For 10 films with (110) faces, the aim was to find one with a surface energy of 2.03 J/m², within 0.06 J/m². The surface energy was obtained one candidate at a time, with PET-OMAD-S in UPET.

Earlier calculations have already provided the mean nearest-neighbour distance of every candidate. These values are listed here:

```
candidate     crystal structure    film  mean nearest-neighbour distance (Å)
MgTaN2(110)              P4/mmm   4.4 Å                               2.0982
CoSi2(110)             fluorite   3.8 Å                               2.2577
SnS(110)                   Pnma   9.4 Å                               2.5557
BAs(110)            zinc blende  16.9 Å                               2.0498
LiGa2Ru(110)            Heusler   8.6 Å                               2.5299
SiO2(110)                 I-42d  12.5 Å                               1.6002
Li2SiO3(110)             Cmc2_1   4.6 Å                               1.6749
SnPbTe2(110)             P4/mmm  19.4 Å                               3.0463
ZrHfN2(110)              P4/mmm  11.4 Å                               2.2223
BN(110)             zinc blende   8.9 Å                               1.5185
```

The candidates were chosen with the help of earlier results for films with (110) faces, in which a larger mean nearest-neighbour distance mostly goes together with a lower surface energy. First, Li2SiO3(110) was calculated, with a result of 1.57 J/m². To bring the result up, BN(110) was taken next, as its mean nearest-neighbour distance of 1.5185 Å is smaller. It gave 3.05 J/m². By a linear estimate through the last two results, the target lies at a mean nearest-neighbour distance of about 1.6263 Å. Among the remaining candidates, SiO2(110) is closest, at 1.6002 Å, and gave 1.99 J/m². The tolerance is met, so this is the crystal that was being looked for.